At which biaxial strain in the (0001) plane does the density of AlInP2 (P3m1) reach 3.687 g/cm³, within 0.004 g/cm³? This is determined here through PBE+D3 calculations in Quantum ESPRESSO. Calculations are available only at the following settings: -0.5, 0, +0.5 and +1 %.

The run at 0 % returns 3.660 g/cm³.

At this stage the result is too low. It is known that stretching a crystal usually lowers its density. The search therefore moves to -0.5 %, where the value is 3.688 g/cm³.

The target is thereby reached within the tolerance, which ends the search after a total of two runs.

By interpolation, a value of precisely 3.687 g/cm³ corresponds to roughly -0.482 %.